# Selection from crystals that contain gallium by band gap

Which of 11 crystals that contain gallium has a band gap of 0.90 eV, within 0.10 eV? The band gap is calculated for one candidate at a time with revPBE in PySCF. All calculations start from structures previously relaxed with PBE.

For all candidates, the mean atomic mass is known beforehand:

| candidate | mean atomic mass (u) |
|---|---|
| Ga2PN (P3m1) | 46.11 |
| YScGaN3 (P3m1) | 40.93 |
| GaAlP2 (P-4m2) | 39.66 |
| GaAl3N4 (P-43m) | 25.84 |
| Al3GaAsP3 (Pmm2) | 39.81 |
| Ga2O3 (P-3m1) | 37.49 |
| AlGaAsN (P3m1) | 46.41 |
| GaAs (wurtzite) | 72.32 |
| Y3Sc4GaN8 (Pm) | 39.27 |
| LiGaO2 (P4/mmm) | 27.17 |
| GaIn5P6 (Pm) | 69.14 |

Among crystals that contain gallium, a higher mean atomic mass mostly goes with a smaller band gap, according to earlier results. The search uses this.

Starting with Ga2PN gives a band gap of 0.00 eV.

This is too low, so the next candidate has a lower mean atomic mass: Ga2O3, with 37.49 u. It gives 2.52 eV.

A straight line through the last two results puts the target at a mean atomic mass of about 43.03 u. Of the remaining candidates, YScGaN3 comes nearest, with 40.93 u. It gives 0.89 eV.

The target value 0.90 eV is met by this crystal, and the search stops.